# Finding the biaxial strain in the (0001) plane that gives AlGa2N3 (P3m1) a chosen density

At which biaxial strain in the (0001) plane does the density of AlGa2N3 (P3m1) reach 5.14 g/cm³, within 0.02 g/cm³? This section answers the question with r2SCAN calculations in VASP. The runs can only be made at the following settings: -2, -1, 0, +1 and +2 %.

The search begins with a run at 0 %, which gives 5.20 g/cm³.

To correct a value that is too high, we use the fact that stretching a crystal usually lowers its density. This leads to +1 %, and the run gives 5.13 g/cm³.

That is close enough to 5.14 g/cm³, and no further runs are needed.